Target: a transverse speed of sound of 2.303 km/s, within 0.070 km/s. Candidates: 12 crystals of three elements. Method: PET-MAD-S 1.6 in UPET 0.3.1, one candidate per run. Earlier calculations give the volume per atom of each candidate:

```
candidate         volume per atom (Å³)
In4SeS3 (Pm-3m)                  23.16
Sc3GaN4 (R-3m)                   10.78
Th4As3P (Im-3m)                  23.68
Li2Al3Ag3 (Pmmm)                 15.75
ZnGeTe2 (R-3m)                   24.97
AlIrMo6 (Pm-3)                   15.21
Zn6Te5Se (Cm)                    27.48
LiTaO3 (R3c)                     10.47
Li2Al3Ag3 (Pmmn)                 15.98
Na3SI (Pm-3m)                    29.51
Al4RhRu3 (Im-3m)                 13.25
TiTaAl4 (Amm2)                   15.73
```

Earlier results for crystals of three elements show that a larger volume per atom mostly goes with a lower transverse speed of sound. This guides the choice.

For AlIrMo6, the first candidate, the transverse speed of sound comes out as 3.280 km/s. Too high, so the search moves to a larger volume per atom and takes In4SeS3 (23.16 Å³), which yields 2.043 km/s. Below the target. Next is Li2Al3Ag3 (Pmmn), whose volume per atom is smaller at 15.98 Å³, giving 2.254 km/s. This is the crystal the search was looking for.